Tuning the lattice parameter b of PtIrGe2 (Pmn2_1) through the pressure

The aim is to find the pressure at which the lattice parameter b of PtIrGe2 (Pmn2_1) reaches 5.5222 Å within 0.0040 Å. Each run uses r2SCAN in VASP. Only the settings 0, 3, 6, 9 and 12 GPa are available for calculation.

Starting at 9 GPa, the result is 5.4984 Å. The search has so far given a value that is too low. We used the fact that pressure usually shortens the lattice parameters to choose the next setting. That setting is 6 GPa. The result is 5.5152 Å. The last step moved toward the target without reaching it. Going further, the run at 3 GPa gives 5.5329 Å. Between 3 GPa and 6 GPa there is no further setting to try. The results for these two settings enclose the target of 5.5222 Å. Neither is close enough to it. The best available choice is 6 GPa, which gives 5.5152 Å. A linear estimate puts the target at about 4.8 GPa.